## Matching a wanted net spin moment per atom among films with (010) faces

We look among 10 films with (010) faces for a net spin moment per atom of 1.0 μB, within 0.1 μB. The net spin moment per atom is computed for a single candidate at a time, using r2SCAN in VASP 6.6.1. Before these calculations, the structures had been relaxed with PBEsol.

The density of states near the Fermi level of every candidate is already known from earlier calculations. Here they are.

| candidate | crystal structure | film | DOS within 0.2 eV of the Fermi level (states/eV per atom) |
|---|---|---|---|
| Zr2VCN2(010) | Imm2 | 6.7 Å | 0.2 |
| CoNiCu(010) | Imm2 | 8.8 Å | 0.8 |
| MnCoP(010) | Pnma | 6.8 Å | 0.6 |
| Zr2VN3(010) | Immm | 4.5 Å | 0.4 |
| CoNiRu(010) | Pmm2 | 12.5 Å | 1.1 |
| VGeSn(010) | Fdd2 | 9.0 Å | 0.7 |
| CoPt2Ir(010) | – | 8 Å, Co at the surface | 1.0 |
| NbMnP(010) | Pnma | 5.4 Å | 0.7 |
| Ir3Ru3Se2O10(010) | – | 10 Å, Se at the surface | 0.5 |
| Zr2Ti2CrN5(010) | Immm | 8.7 Å | 0.3 |

Among films with (010) faces, a higher density of states near the Fermi level mostly goes with a larger net spin moment per atom, according to earlier results. The search uses this to pick the next candidate.

For VGeSn(010), the first candidate, the net spin moment per atom is 0.7 μB.

The result is below the target. We turn to a crystal with a higher density of states near the Fermi level: CoPt2Ir(010), at 1.0 states/eV per atom. Its result is 0.7 μB.

That falls short. Next is CoNiRu(010), whose density of states near the Fermi level is higher at 1.1 states/eV per atom. The calculation yields 0.9 μB.

That matches the target of 1.0 μB. The search ends here, after three runs.